Using PBEsol in VASP, the Debye temperature is calculated for one candidate after another, in order to find which of 9 crystals of space group I-4 reaches 227.1 K within 5.0 K. The following table gives the mean atomic mass of all candidates, as known beforehand.

```
candidate	mean atomic mass (u)
LiGeBSe4	58
Si4GeSnC2	41
Al4GaSb5	79
WMoPb2O8	69
AlGaIn2Sb4	102
GaAgHg2Te4	136
Ga2CuAuS4	66
ZnGaInTe4	109
LiIn2AgTe4	107
```

Among crystals of space group I-4, the Debye temperature has in earlier results mostly fallen as the mean atomic mass rises, and the search is guided accordingly. The search begins with Ga2CuAuS4. Its Debye temperature is calculated to be 268.9 K. The result lies above the target. The next choice is therefore Al4GaSb5, whose mean atomic mass of 79 u is higher. Its result is 274.9 K. The value for Al4GaSb5 departs from the target, contrary to expectation from the mean atomic mass. Other factors evidently play a part. The search proceeds. As the value exceeds the target, the next candidate should have a higher mean atomic mass. This is AlGaIn2Sb4, at 102 u, which gives 227.2 K. This crystal therefore satisfies the condition, and the search ends after three runs.